### The volume per atom of crystals that contain magnesium and the choice of a crystal

The search covers 10 crystals that contain magnesium, with a volume per atom of 18.49 Å³, within 0.50 Å³, as the aim. One candidate at a time is calculated with BLYP+D3 in SIESTA 5.4.2.

The table gives the known mean atomic mass of each candidate.

```
candidate          mean atomic mass (u)
Mg3ZnSO3 (Amm2)                      27
MgCdCl4 (C2/m)                       46
NaLaMg4Bi4 (P2/m)                   110
NaLaMg4P4 (P2/m)                     38
MgGeP2 (Pna2_1)                      40
MgGeSb2 (Pna2_1)                     85
MgZnSe2 (Pmc2_1)                     62
MgS (rock salt)                      28
MgGeAs2 (Pna2_1)                     62
Mg2Zn2SeS3 (P3m1)                    44
```

The choice is guided by earlier results for crystals that contain magnesium, in which the volume per atom is mostly larger where the mean atomic mass is higher.

The calculation for Mg2Zn2SeS3, taken first, yields 22.31 Å³. Since the result is too high, Mg3ZnSO3 is taken next, with its lower mean atomic mass of 27 u. It gives 11.81 Å³. A straight line through the last two results puts the target at a mean atomic mass of about 38 u. Of the crystals left, NaLaMg4P4 comes nearest, at 38 u, and gives 22.15 Å³. Too high. Moving to a lower mean atomic mass, the next candidate is MgS (28 u), which gives 18.29 Å³. This crystal matches the target, and the search ends here.